Using PBEsol in Quantum ESPRESSO 7.5, we calculate the maximum zone-centre phonon frequency without LO shift of 9 crystals of space group R-3m one at a time until one reaches 226.8 cm⁻¹, within 3.0 cm⁻¹. Earlier calculations give the bulk modulus of each candidate, as listed in the following table.

| candidate | bulk modulus (GPa) |
|---|---|
| MgCdSe2 | 68 |
| RbLaS2 | 41 |
| LiYTe2 | 36 |
| NaTaN2 | 144 |
| RbYS2 | 46 |
| NaYS2 | 49 |
| LiYSe2 | 46 |
| LiInS2 | 54 |
| LiYS2 | 52 |

Earlier results for crystals of space group R-3m show that those with a higher bulk modulus mostly have a higher maximum zone-centre phonon frequency without LO shift. This trend guides the choice among the candidates. The first candidate is MgCdSe2, and its maximum zone-centre phonon frequency without LO shift comes out as 247.6 cm⁻¹. This is too high, so a crystal with a lower bulk modulus is chosen next: LiInS2, with a bulk modulus of 54 GPa. It gives 311.0 cm⁻¹. The value for LiInS2 went away from the target rather than toward it. Clearly the bulk modulus is not the whole story, and the search continues. Since the value is too high, we move to a crystal with a lower bulk modulus, namely RbLaS2 at 41 GPa. Its result is 237.4 cm⁻¹. The last two results, joined by a straight line, point to a bulk modulus of about 39 GPa. We take LiYTe2, whose bulk modulus of 36 GPa is closest, and obtain 227.6 cm⁻¹. The search thus ends with this crystal, which matches the target of 226.8 cm⁻¹ within the tolerance. In total it took four runs.